A search over the pressure for a target c-axis phonon-limited resistivity at 300 K in TaN (P-62m)

The question here is at which pressure the c-axis phonon-limited resistivity at 300 K of TaN (P-62m) reaches 10.26 μΩ cm, within 0.04 μΩ cm. Calculations with PBEsol in the unnamed code answer it. One thing to be aware of is that the setting cannot be varied freely. Runs are possible at 0, 3, 6 and 9 GPa and at no other values.

At 0 GPa, the starting point, the result is 10.82 μΩ cm. Starting at an extreme setting has a useful consequence here: the value was too high, so every remaining candidate lies on the same side. The next run used 3 GPa and returned 10.53 μΩ cm.

If the value changed linearly, the target would be reached near 5.8 GPa. So the next run is at 6 GPa, the nearest setting available, giving 10.25 μΩ cm. Since this is within the tolerance, the search is finished, with three runs in total.